## Picking from crystals of space group R-3m that contain tellurium by elastic constant C13

Goal: which of 9 crystals of space group R-3m that contain tellurium has an elastic constant C13 of 52.6 GPa, within 1.0 GPa? Elastic constant C13 calculated one candidate at a time, with PBEsol in VASP 6.6.1. Each candidate already has a calculated formation energy. The values are below.

| candidate | formation energy (eV/atom) |
|---|---|
| Bi4Te2Se | -0.21 |
| KScTe2 | -1.24 |
| Sc2GeTe | -1.07 |
| InBiTe2 | -0.24 |
| KYTe2 | -1.39 |
| Ga2TeS | -0.28 |
| KLaTe2 | -1.45 |
| LiSbTe2 | -0.45 |
| AgSbTe2 | -0.08 |

We pick using a trend seen before in crystals of space group R-3m that contain tellurium. Those with a higher formation energy mostly have a higher elastic constant C13. The trend is not assumed beyond crystals of space group R-3m that contain tellurium.

Started with InBiTe2. Got 29.3 GPa. Under target, so higher formation energy next. Candidate AgSbTe2, formation energy -0.08 eV/atom. Result: 52.0 GPa. So this crystal meets the target of 52.6 GPa. Search finished after two runs.